**Which of the crystals of space group C2/m that contain oxygen meets a target density?**

The aim is to identify, from 14 crystals of space group C2/m that contain oxygen, a crystal whose density equals 5.105 g/cm³ with a tolerance of 0.200 g/cm³. Candidates are calculated one after another with PET-OMat-S+D3(BJ) in UPET.

Known values of the mean atomic mass for all candidates are summarised as follows.

```
candidate	mean atomic mass (u)
CaH2CClO3	17.19
Ge3SnO8	38.72
In2O3	55.53
Zr2HfSiO8	43.08
Zr2Al2O7	31.67
LiVPO5	21.11
Ba2TaBiO6	76.06
Ca3MnO4	29.90
Ge3PbO8	46.09
HfSn3O8	55.22
Sc2Si2O7	23.46
MnH4Cl2O2	17.99
ScAlCu2O4	32.88
Zr3HfO8	48.35
```

In the case of crystals of space group C2/m that contain oxygen, earlier work shows that a higher mean atomic mass is largely associated with a higher density, and the search is steered accordingly. The search starts with In2O3, yielding 6.824 g/cm³. With the value too high, a lower mean atomic mass is sought, and Ge3SnO8 (38.72 u) is selected. It returns 6.265 g/cm³. Since the result lies above the target, the next candidate should have a lower mean atomic mass. The choice is Ca3MnO4 (29.90 u), giving 3.798 g/cm³. From a linear estimate through the last two points, the target should lie at a mean atomic mass of approximately 34.57 u. We therefore calculate ScAlCu2O4 (32.88 u), the nearest remaining candidate, obtaining 4.814 g/cm³. The search concludes without identifying a suitable crystal. The data gathered so far, together with the search criterion, place the required mean atomic mass in the range 32.88 u to 38.72 u, yet no candidate still awaiting calculation lies in this range. The nearest value, 4.814 g/cm³, belongs to ScAlCu2O4.